To find the thickness of a film with (001) faces at which BaCl2 (Pnma) has an ionisation energy of 8.10 eV (within 0.06 eV), I did a series of r2SCAN runs with GPAW 26.7.0. The set-up only allows runs at 4.7, 9.4, 14 and 18.7 Å, so I can't check any intermediate values.

At 14 Å, the starting point, the result was 6.96 eV.

That is below the target. To see which way the value moves, a second run was needed, and at 4.7 Å it gave 8.14 eV.

That falls within the tolerance, so no further runs were needed.